# PbSb2O6 (P-31m): reaching a target mean nearest-neighbour distance by varying the pressure

This search concerns PbSb2O6 (P-31m). We want its mean nearest-neighbour distance to come to 2.046 Å, within 0.001 Å, by choosing the pressure. Each setting is calculated with PET-OMAD-S in UPET. The runs are limited to 0, 2.5, 5 and 7.5 GPa.

The first run is at 0 GPa. It gives 2.073 Å.

The last result was too high. The next step follows from the fact that pressure usually brings the atoms closer together. We therefore try 2.5 GPa. The run gives 2.063 Å.

Draw a straight line through the last two results. It meets the target near 6.8 GPa. The closest setting we can use is 7.5 GPa, which gives 2.046 Å.

The result agrees with 2.046 Å within the tolerance. The search ends after three runs.